### Selecting films with (11-20) faces by their ionisation energy

Among 12 films with (11-20) faces, we searched for one with an ionisation energy of 5.52 eV to within 0.08 eV. Each candidate was calculated in turn with PBEsol as implemented in VASP 6.6.1.

The mean nearest-neighbour distance of each candidate is known from earlier calculations and is listed below.

\begin{tabular}{lrrr}
\hline
candidate & crystal structure & film & mean nearest-neighbour distance (Å) \\
\hline
Al3Ga2Sb2As3(11-20) & R3m & 4.2 Å & 2.4710 \\
ZnPbPN(11-20) & P3m1 & 3.8 Å & 2.0649 \\
Al3Ga2AsP4(11-20) & R3m & 5.8 Å & 2.3498 \\
Sr2SO(11-20) & R-3m & 7.8 Å & 2.4810 \\
GaInAsN(11-20) & P3m1 & 7.5 Å & 2.0725 \\
CdS(11-20) & wurtzite & 4.1 Å & 2.4487 \\
GaSiO3(11-20) & P-31m & 9.4 Å & 1.7668 \\
ScZnInO4(11-20) & R3m & 5.1 Å & 1.9632 \\
RbTiPBr2(11-20) & P-6m2 & 6.3 Å & 2.6186 \\
LaGaO3(11-20) & R-3c & 8.3 Å & 2.0157 \\
SrCaO2(11-20) & P-6m2 & 8.5 Å & 2.3096 \\
KMgNiIO6(11-20) & P312 & 5.2 Å & 1.9540 \\
\hline
\end{tabular}

In earlier results for films with (11-20) faces, crystals whose mean nearest-neighbour distance is larger mostly have a lower ionisation energy. We rely on this trend when selecting candidates.

The first calculation, for GaSiO3(11-20), gave 7.42 eV. With the result above the target, we turned to GaInAsN(11-20), whose mean nearest-neighbour distance of 2.0725 Å is larger. It yielded 5.10 eV. Drawing a straight line through the last two results gives a mean nearest-neighbour distance of about 2.0172 Å for the target. We chose LaGaO3(11-20), at 2.0157 Å, and obtained 6.24 eV. A linear estimate from the last two results places the target near a mean nearest-neighbour distance of 2.0516 Å. The closest remaining candidate is ZnPbPN(11-20) (2.0649 Å), which gave 5.44 eV. It is therefore the crystal that was looked for. The search required four runs.